Finding the pressure at which AlBiAsP (Pmm2) reaches a target lattice parameter a

The aim is to find the pressure at which AlBiAsP (Pmm2) has a lattice parameter a of 4.018 Å, to within 0.003 Å. I use PBEsol in GPAW 26.7.0. Runs are available at 0, 0.5, 1 and 2 GPa and at no other settings.

The first run, at 0 GPa, gives 4.043 Å.

The value so far is too high. Since pressure usually shortens the lattice parameters, I moved to 0.5 GPa, which gives 4.028 Å.

Fitting a straight line to the last two runs, I expect the target near 0.83 GPa. The run at 1 GPa, the nearest option, gives 4.013 Å.

I stop here without a hit. The target, 4.018 Å, falls between the results for the adjacent settings 0.5 GPa and 1 GPa, and neither result is close enough. I record 1 GPa as the closest, with 4.013 Å, and a linear estimate of about 0.83 GPa for the point where 4.018 Å would be reached.

All runs from this brief appear below in the order in which they were made.

```
pressure (GPa)  a (Å)
0               4.043
0.5             4.028
1               4.013
```